# Screening crystals of space group R-3m that contain antimony by maximum zone-centre phonon frequency without LO shift

Using PET-OMat-S in UPET, the maximum zone-centre phonon frequency without LO shift was calculated for one candidate at a time, to find which of 13 crystals of space group R-3m that contain antimony reaches 219 cm⁻¹, within 5 cm⁻¹. Below, each candidate is listed with its mean nearest-neighbour distance as found in earlier calculations.

```
candidate	mean nearest-neighbour distance (Å)
CuSbTe2	2.899
CuSbS2	2.624
Fe2SbBr	2.639
Ni3Sb	2.475
Ga2SbP	2.661
Na4HgSb2	3.002
Cu2SbBr	2.705
K5AuSb2	3.266
Sn6SbAs3	2.958
SrHfSb2	3.040
Al2SbP	2.631
Cd2SbCl	2.991
GaIn4Sb4As	2.943
```

Earlier data on crystals of space group R-3m that contain antimony point the way here. Those with a larger mean nearest-neighbour distance mostly show a lower maximum zone-centre phonon frequency without LO shift.

The first candidate is Cu2SbBr, whose maximum zone-centre phonon frequency without LO shift comes out at 165 cm⁻¹. The value falls short, which points to a crystal with a smaller mean nearest-neighbour distance. Next is Ni3Sb (2.475 Å), giving 222 cm⁻¹. The search is finished: this is the crystal that was sought, found after two runs.